The search covers 12 films with (11-20) faces. The goal is an electron affinity of 0.474 eV within 0.070 eV, calculated for each candidate in turn with PBE0@PBE in GPAW 26.7.0. Before these calculations, another method, PBEsol, relaxed the structures. The table below lists the band gap of each candidate, taken from earlier calculations.

| candidate | crystal structure | film | band gap (eV) |
|---|---|---|---|
| AlAs(11-20) | wurtzite | 10.0 Å | 2.852 |
| GeTe(11-20) | R3m | 8.3 Å | 1.475 |
| Cd2PI(11-20) | P3m1 | 8.7 Å | 2.792 |
| Li2Ga2SeS3(11-20) | – | 8 Å, Se at the surface | 3.772 |
| BaCaF4(11-20) | R-3m | 10.3 Å | 8.079 |
| Mg2PCl(11-20) | P-6m2 | 6.7 Å | 3.131 |
| MgGeSe3(11-20) | R3c | 9.9 Å | 2.217 |
| K4ZnAs2(11-20) | R-3m | 14.2 Å | 1.648 |
| ZnSe(11-20) | wurtzite | 4.0 Å | 4.494 |
| InAlN2(11-20) | P3m1 | 6.6 Å | 2.873 |
| Ga3AlN4(11-20) | P3m1 | 7.9 Å | 3.927 |
| MgZnSeS(11-20) | P3m1 | 7.9 Å | 4.416 |

Earlier results for films with (11-20) faces show that a larger band gap mostly goes with a smaller electron affinity. We use this to choose the next candidate. For MgGeSe3(11-20), the first candidate, you obtain 3.656 eV. The result lies above the target. You move to a larger band gap and pick BaCaF4(11-20) (8.079 eV), which yields 0.434 eV. That matches the target of 0.474 eV, and the search ends after two runs.